This section looks for a Debye temperature of 612.07 K, within 10.00 K, among 10 crystals of space group R3 that contain oxygen. We compute the Debye temperature of each candidate separately, with SevenNet-l3i5 in SevenNet 0.13.0. The mean atomic mass of each candidate is already known. The table lists it.

| candidate | mean atomic mass (u) |
|---|---|
| CdBiO3 | 73.88 |
| HfZn2SiO6 | 43.33 |
| HfZn2SnO6 | 52.40 |
| AlBi3O6 | 74.99 |
| ScAl3Ga4O12 | 29.84 |
| Sc2AlInO6 | 32.77 |
| GeSb2O6 | 45.79 |
| ZrTiCo2O6 | 35.30 |
| KNaNb2O6 | 34.39 |
| HfZn2GeO6 | 47.79 |

In earlier results for crystals of space group R3 that contain oxygen, the mean atomic mass and the Debye temperature mostly move in opposite directions. A higher mean atomic mass thus points to a lower Debye temperature. This guides the choice. We start with HfZn2GeO6. The calculated Debye temperature is 504.78 K. The result is too low. We turn to a lower mean atomic mass and choose ZrTiCo2O6 (35.30 u). It yields 438.35 K. For ZrTiCo2O6, the value moved away from the target, contrary to the rule of thumb. The mean atomic mass alone does not decide the result. We continue. Since the result is too low, ScAl3Ga4O12 comes next. Its mean atomic mass of 29.84 u is lower. The calculation gives 664.17 K. The last two results suggest, on a straight line, a mean atomic mass of about 31.10 u. So Sc2AlInO6 comes next, with 32.77 u. It gives 605.17 K. This is the crystal that was sought.